**Locating a crystal of a given net spin moment per atom among crystals that contain palladium**

The target is a net spin moment per atom of 2.17 μB, within 0.05 μB, among 16 crystals that contain palladium. We evaluate the candidates singly with PBE in the unnamed code.

From earlier calculations, the density of states near the Fermi level of each candidate is known:

```
candidate,DOS within 0.2 eV of the Fermi level (states/eV per atom)
CePd2P2 (I4/mmm),1.21
MnCoPd3Pt3 (P-4m2),1.14
MnPd (C2/m),0.44
FePd3 (Pmmm),0.77
CoAgPdPt (Pmmm),1.19
Co3Ni2Pd2 (I4mm),1.30
Ni2Pd2Rh3 (R3m),1.66
MnNiPd2O4 (C2/m),0.46
CoNi6Pd (P4/mmm),1.41
Co2CuPd (P4mm),0.89
GdPdRuSi2 (I-4m2),0.50
CoNi2Pd (C2/m),1.25
Ni4Pd (R-3m),1.67
FeCo2Pd (P4mm),0.85
NiPd (C2/m),1.53
MnPd3 (Cu3Au type),0.96
```

Among crystals that contain palladium, a higher density of states near the Fermi level mostly goes with a smaller net spin moment per atom, according to earlier results. The search uses this to pick the next candidate.

1. The first candidate is GdPdRuSi2, and its net spin moment per atom comes out as 1.42 μB.
2. Too low. The next candidate, MnPd, has a lower density of states near the Fermi level (0.44 states/eV per atom) and yields 2.16 μB.

The search therefore ends with this crystal after two runs.